Sought: the share of Sr replaced by Ca that gives SrO (rock salt) a bulk modulus of 94 GPa ± 1 GPa. Method: PET-OMAD-S. Program: UPET 0.3.1. Calculations are available only at 0, 25, 50, 75 and 100 %.

The search begins at 75 % with a result of 105 GPa.

This is too high. The direction of the dependence is not yet known, so a second run is made at 100 %. It gives 110 GPa.

By a linear estimate from the two latest runs, the target lies at about 20 %. The run is made at 25 %, the nearest possible setting, and gives 94 GPa.

At 25 %, with 94 GPa, the target of 94 GPa is met after three runs.

The table below gives every run in chronological order.

| share replaced (%) | bulk modulus (GPa) |
|---|---|
| 75 | 105 |
| 100 | 110 |
| 25 | 94 |